The aim is to find the share of Al replaced by Ti at which the lattice parameter c of Al2O3 (R-3c) reaches 13.6501 Å, to within 0.0400 Å. This is determined from calculations with PBEsol in VASP. Calculations are available only at 0, 25, 50, 75 and 100 %.

Starting at 0 %, the result is 13.0136 Å.

With the first result too low at an end of the range, only one side of the settings was left to try. Setting 50 % came next and yielded 13.3299 Å.

The change was in the right direction but insufficient. At 100 %, further along, the result is 13.8878 Å.

The last two runs, joined by a straight line, reach the target at approximately 79 %. The next run is therefore at 75 %, which gives 13.6643 Å.

This meets the target within the tolerance, so the search is complete after four runs.